For GaCuO2 (R3m), the lattice parameter a depends on the pressure. The aim is a lattice parameter a of 3.25 Å, within 0.01 Å. We calculate it with PBE in VASP 6.6.1. Calculations are available only at the following settings: 0, 1.5, 3 and 6 GPa.

A first calculation at 0 GPa yields 3.29 Å. The current value is too high. We recall that pressure usually shortens the lattice parameters. This points to 1.5 GPa as the next setting, and the calculation gives 3.28 Å. A linear estimate from the last two results points to about 6.0 GPa. We take the closest setting, 6 GPa, and obtain 3.25 Å. The target of 3.25 Å is thus met. The search required three runs.